A crystal with a surface energy of 0.48 J/m², within 0.08 J/m², was searched for among 10 films with (11-20) faces. To this end, the surface energy was computed with GPAW, using PBEsol, for one candidate at a time.

For each candidate, the mean nearest-neighbour distance obtained in earlier calculations is summarized in the table below.

```
candidate          crystal structure    film  mean nearest-neighbour distance (Å)
Ge2SnSe3(11-20)                 P3m1   6.0 Å                               2.5288
GaAlAs2(11-20)                  P3m1  10.0 Å                               2.4406
PbS(11-20)                 NiAs type   8.1 Å                               2.7519
ZnCdO2(11-20)                    R3m   8.4 Å                               1.9678
MgGeN2(11-20)                   R-3m   7.4 Å                               1.9997
Si4Ge2SnC3(11-20)               P3m1   6.9 Å                               1.9807
CdSe(11-20)                 wurtzite   4.3 Å                               2.5553
TiNb4AlC2(11-20)               P-6m2   4.6 Å                               2.2468
NbGaC2(11-20)                  P-3m1   8.8 Å                               2.0131
Al2TeC(11-20)                    R3m   7.2 Å                               2.0917
```

The choice of the next candidate was based on earlier results for films with (11-20) faces, according to which a larger mean nearest-neighbour distance is mostly accompanied by a lower surface energy.

A value of 2.29 J/m² was obtained for the first candidate, MgGeN2(11-20).

The result lay above the target. Accordingly, a candidate with a larger mean nearest-neighbour distance was selected, namely CdSe(11-20) (2.5553 Å), which gave 0.28 J/m².

According to a linear estimate, the target corresponded to a mean nearest-neighbour distance of about 2.5000 Å. The next candidate was Ge2SnSe3(11-20) (2.5288 Å), which gave 0.44 J/m².

Agreement within the tolerance was thereby obtained, and the search among the crystals was ended after three runs.